The goal is a volume per atom of 23.638 Å³ for Ge2Sn2Se3S (R-3m), within 0.030 Å³, by adjusting the biaxial strain in the (0001) plane. The runs below were done with PBEsol in Quantum ESPRESSO. Only the following settings can be run: 0, +0.8, +1.6 and +2.4 %.

The first run, at 0 %, gives 23.080 Å³. So far the result is too low, and because stretching a crystal usually gives it more volume, the search moves to +1.6 %. That run gives 23.469 Å³. From a straight line through the two most recent results, the target should be at about +2.30 %. The run at +2.4 %, as close as possible to that, gives 23.641 Å³. That falls within the tolerance around the target, which ends the search.